Tuning the volume per atom of HfRuSn2O6 (P4/mmm) through the pressure

Using SevenNet-l3i5 in SevenNet, we determine the pressure at which HfRuSn2O6 (P4/mmm) attains a volume per atom of 12.347 Å³, to within 0.050 Å³. We compute this quantity only at 0, 4, 8 and 16 GPa.

We start at 0 GPa and obtain 13.350 Å³. So far the value is too high. The known trend that pressure lowers the volume per atom points toward 4 GPa, and the run there produces 13.046 Å³.

A linear estimate from the last two runs puts the target near 13.2 GPa, so we run at 16 GPa, the closest available setting, and obtain 12.338 Å³. This run satisfies the tolerance and completes the search.